Calculations with PBEsol, performed in GPAW, are used to determine the biaxial strain in the (001) plane at which Na2Li4HgPb (P4/mmm) attains a mean nearest-neighbour distance of 2.9748 Å, to within 0.0020 Å. The set of settings at which calculations were possible is limited to -0.8, 0, +0.8 and +1.6 %.

The search begins at 0 %, where the value obtained is 2.9858 Å. The value obtained so far is too high. Since stretching a crystal usually moves its atoms apart, the next run uses -0.8 %, which gives 2.9757 Å. The result is therefore within the tolerance, and the search concludes.